## A search over the pressure for a desired mean nearest-neighbour distance in Sc6InN7 (R-3m)

At which pressure does the mean nearest-neighbour distance of Sc6InN7 (R-3m) come to 2.242 Å, within a tolerance of 0.001 Å? Calculations with PBEsol, carried out in VASP, are used to answer this. Runs were possible at 0, 2, 4 and 6 GPa only, and the discussion below is confined to these settings.

Beginning at 4 GPa, the first run returns 2.228 Å. At 0 GPa, the calculation gives 2.242 Å. This setting was selected because the preceding value was too low and because pressure usually brings the atoms closer together. With this result, the target of 2.242 Å is met within the tolerance, and the search concludes after two runs.